For TaW (Cmmm), we seek the biaxial strain in the (100) plane at which the mean nearest-neighbour distance comes to 2.7798 Å within 0.0010 Å, using EAM calculations in LAMMPS. Calculations are available only at -3.6, -2.4, -1.2 and 0 %, so the answer must be chosen from these settings.

A first calculation at 0 % yields 2.7895 Å. The value so far is too high. Since stretching a crystal usually moves its atoms apart, the next run uses -1.2 %, which gives 2.7796 Å. The result is within the tolerance, which ends the search after two runs. An interpolation between runs gives about -1.18 % as the setting for exactly 2.7798 Å.